# Selecting from films that contain lithium a crystal with a required surface energy

The question in this section is which of 9 films that contain lithium has a surface energy of 0.21 J/m², to within 0.03 J/m². The surface energy was calculated one candidate at a time with PBE in GPAW 26.7.0. Earlier calculations give the mean nearest-neighbour distance for every candidate, as shown in the following table.

```
candidate       crystal structure    film  mean nearest-neighbour distance (Å)
LiHfGa(11-20)               P-6m2   6.6 Å                               2.6318
Li3As(11-20)               P6/mmm   4.5 Å                               2.4290
Li2BrCl(110)               P4/mmm   5.3 Å                               2.5125
LiGaSe2(11-20)                R3m  10.1 Å                               2.3911
Li3Sb(110)                  Fm-3m   4.6 Å                               2.6514
Li4SiGeS6(010)                 Cm   5.9 Å                               2.2397
LiGa2Ru(110)              Heusler   8.6 Å                               2.5764
Li3ZnSn(11-20)                R3m   4.6 Å                               2.7131
LiYAlSi2(100)                Imm2   8.1 Å                               2.6098
```

The choice of candidates was guided by earlier results for films that contain lithium, in which a larger mean nearest-neighbour distance is mostly accompanied by a higher surface energy. The search started with LiYAlSi2(100), giving a surface energy of 0.98 J/m². Since the result is too high, I moved to LiGaSe2(11-20), whose mean nearest-neighbour distance is smaller at 2.3911 Å, and this gives 0.21 J/m². This lies close enough to the target of 0.21 J/m², so the search ended with this crystal after two runs.